Finding the share of Ni replaced by Pd at which Ni2CuSn (Heusler) reaches a given density

The target is a density of 10.61 g/cm³ for Ni2CuSn (Heusler), within 0.05 g/cm³, and the setting to find is the share of Ni replaced by Pd. The runs used r2SCAN in VASP 6.6.1. The available settings for runs are 0, 25, 50, 87.5 and 100 %, and no others.

At 87.5 %, the first run gives 10.49 g/cm³. The value lies below the target. To learn which way to go, a second run was made at 25 %, giving 9.80 g/cm³. The linear estimate from the last two runs is about 98 %. The closest setting available is 100 %, giving 10.62 g/cm³. This meets the target of 10.61 g/cm³ within the tolerance, and the search stops after three runs.

The table lists every run from the steps above, in order.

\begin{tabular}{lr}
\hline
share replaced (\%) & density (g/cm³) \\
\hline
87.5 & 10.49 \\
25 & 9.80 \\
100 & 10.62 \\
\hline
\end{tabular}